### A target bulk modulus among crystals of four elements

This search covers 14 crystals of four elements. The goal is a bulk modulus of 182.8 GPa, within 7.0 GPa. Each candidate is calculated in turn with PET-OMAD-S in UPET.

Each candidate has a known mean nearest-neighbour distance from previous calculations. The table shows these values.

```
candidate,structure,mean nearest-neighbour distance (Å)
Zn2GaAgS4,Pmn2_1,2.314
Si3Ge6Sn2Pb,Cm,2.484
Ba2CaBiN,P4/mmm,2.819
ScAl2InN4,R3m,2.131
MgAg2SnS4,I-4,2.447
Na2TiWO6,R3,1.963
Ti2Ge2SeS,P4mm,2.591
Na2CdSnTe4,I-42m,2.955
Mg2Zn2Te3S,Pm,2.550
Mg2TiSiO6,R3,1.857
GaIn3As2P2,R3m,2.509
Mg2Zn2CdS5,I-4m2,2.386
Al2Ga2Se3S3,Cm,2.362
Ta4VWC6,P3m1,2.176
```

Among crystals of four elements, a larger mean nearest-neighbour distance usually goes with a lower bulk modulus. The search uses this to pick the next candidate. The first crystal tried is Mg2Zn2CdS5, with a bulk modulus of 64.2 GPa. The value is too low. The next crystal, Na2TiWO6, has a smaller mean nearest-neighbour distance of 1.963 Å. The result is 117.2 GPa. This is too low. So a crystal with a smaller mean nearest-neighbour distance is next: Mg2TiSiO6, with 1.857 Å. It gives 180.7 GPa. This crystal is the one that was searched for.